The question here is at which share of As replaced by P the maximum zone-centre vibration frequency of Al3SbAs2 (I-4m2) reaches 392 cm⁻¹, within 2 cm⁻¹. We answer it with PBEsol calculations in VASP 6.6.1. The available settings are limited to 0, 25, 50, 75 and 100 %.

The first run, at 0 %, gives 365 cm⁻¹. The value from the first run, made at one end of the range of settings, is too low. The remaining candidates all lie on one side of it. Taking 25 % next, we get 393 cm⁻¹. That is within the tolerance, so the search ends here.